We searched for the biaxial strain in the (0001) plane that brought the minimum direct gap of ZnSiN2 (P3m1) to 0.708 eV, within 0.010 eV, using PBEsol calculations performed with FLEUR MaX-R8.1. Prior to these calculations, the structures were relaxed with PBE. The grid of settings comprised -1.2, 0, +1.2 and +2.4 % only.

The first run, at 0 %, gave 0.631 eV. The value was too low. To establish which way to proceed, a second run was carried out at -1.2 %, with the result 0.709 eV. This lay close enough to the target of 0.708 eV, and the search stopped after two runs. An interpolation of the results indicated that exactly 0.708 eV would be obtained at roughly -1.18 %.